### Tuning the band gap of Si (P6_3/mmc) through the pressure

Using DFTB+ with SCC-DFTB, we search for the pressure at which the band gap of Si (P6_3/mmc) comes to 1.457 eV within 0.040 eV. The choice is restricted to the settings 0, 2, 4 and 8 GPa, since runs are possible at these values only.

A first calculation at 0 GPa yields 1.257 eV. Next came 4 GPa, which gave 1.666 eV. It was chosen because the first run, made at the outermost setting, had produced a value that was too low, leaving only the settings on one side.

From a linear estimate based on the last two runs, the target lies at about 2.0 GPa. Running at 2 GPa, the nearest available setting, yields 1.466 eV. This is close enough to the target of 1.457 eV, within the tolerance, and the search ends after three runs.